## A target work function among films that contain silicon

We search 12 films that contain silicon for a work function of 4.786 eV, within 0.030 eV, running PBEsol in GPAW for one candidate at a time. For each candidate, the mean nearest-neighbour distance from earlier calculations is listed here.

```
candidate          crystal structure                     film  mean nearest-neighbour distance (Å)
PdPtSi2(100)                  Pmn2_1                    3.5 Å                                 2.41
V3Si4As2(001)                   C222                    6.4 Å                                 2.44
VW2Si6(010)                     Immm                   15.6 Å                                 2.54
CoNiSiGe(001)                   P2_1                   13.6 Å                                 2.30
Ba3Sc2Si10(11-20)                  –  10 Å, Sc at the surface                                 2.68
Mo2Si3Ge(010)                   Amm2                    9.1 Å                                 2.54
Cr4AlSi(110)                       –   8 Å, Si at the surface                                 2.35
MoSi2(001)                    I4/mmm                   11.7 Å                                 2.55
ScZrPt3Si2(010)                    –   9 Å, Zr at the surface                                 2.54
TiSiGe(001)                     C2/c                    6.5 Å                                 2.57
Ti2NiIrSi2(100)               Pmn2_1                    7.4 Å                                 2.37
BaCaSi4(110)                  C222_1                   19.5 Å                                 2.63
```

For films that contain silicon, earlier results show that the work function is mostly smaller where the mean nearest-neighbour distance is larger. We let this guide the search.

We start with TiSiGe(001). Its work function comes out as 4.012 eV. The result is below the target, which points to a crystal with a smaller mean nearest-neighbour distance. For V3Si4As2(001), with a mean nearest-neighbour distance of 2.44 Å, the value obtained is 4.354 eV. That's too low, so next is a crystal with a smaller mean nearest-neighbour distance: Ti2NiIrSi2(100), at 2.37 Å. It gives 4.575 eV. Following a straight line through the last two points, we look for a mean nearest-neighbour distance near 2.30 Å. That leads to CoNiSiGe(001) (2.30 Å), with a result of 4.809 eV. This crystal meets the target, and the search ends after four runs.